For MgZnO2 (P-4m2), the task is to tune the biaxial strain in the (100) plane until the in-plane stress is 1.938 GPa, within 0.400 GPa. Each setting is calculated with r2SCAN in VASP. Only the settings -1.6, -0.8, +0.8 and +1.6 % are available for runs.

At −0.8 %, the starting point, the result is −1.766 GPa. Our current value was too low. Physics helps here: more stretching needs more tensile stress. That fixes the side of the next setting, +1.6 %, and the run there gave 3.771 GPa. The last two runs define a straight line that crosses the target at about +0.81 %. At +0.8 %, the closest setting we can use, the result is 1.849 GPa. That result falls inside the tolerance, and the search ends after three runs.